The minimum direct gap of BaNa2MgPNO8 (P3) is to reach 4.41 eV, within 0.01 eV, by a suitable choice of strain along [11-20] under uniaxial stress. Calculations with PBE in VASP 6.6.1 find it. The search is restricted to 0, +1.2, +2.4 and +3.6 %, since no other settings can be run.

At 0 %, the first run gives 4.54 eV. Too high already at the end setting: this leaves only the settings on one side. Trying +2.4 % next gives 4.41 eV. This matches 4.41 eV within the tolerance, which ends the search.